The question is which of 13 crystals of three elements has a maximum zone-centre phonon frequency without LO shift of 392 cm⁻¹, within 20 cm⁻¹. The maximum zone-centre phonon frequency without LO shift is calculated with PBEsol in GPAW, one candidate at a time. Previously calculated values of the bulk modulus are shown below. Each row is one candidate.

| candidate | structure | bulk modulus (GPa) |
|---|---|---|
| Mg2CdCu | Heusler | 63.8 |
| TiAlCu | I4mm | 134.0 |
| Nb2AsP | Imm2 | 190.5 |
| SnPbC2 | P-4m2 | 117.0 |
| Ge3Te2Se | I4/mmm | 59.6 |
| TiVC2 | P-4m2 | 196.3 |
| B2SbAs | P-4m2 | 120.7 |
| Al2GaAs3 | I-4m2 | 71.9 |
| Na6BiAs | P-6m2 | 20.6 |
| Ge3SeS2 | P-3m1 | 70.1 |
| In2SbP | P-4m2 | 53.8 |
| Al2BiAs | P3m1 | 54.4 |
| KNa2As | Heusler | 22.8 |

Earlier results for crystals of three elements show a trend. Those with a higher bulk modulus mostly have a higher maximum zone-centre phonon frequency without LO shift. This trend guides the choice of candidates.

The search starts with Mg2CdCu. The result is 242 cm⁻¹. The last result is too low. A higher bulk modulus should help, so SnPbC2 (117.0 GPa) is calculated. It gives 592 cm⁻¹. The linear estimate for the bulk modulus is about 86.6 GPa. Of the remaining crystals, Al2GaAs3 is closest, at 71.9 GPa. The value is 383 cm⁻¹. The value for Al2GaAs3, 383 cm⁻¹, is within the tolerance. The search is complete.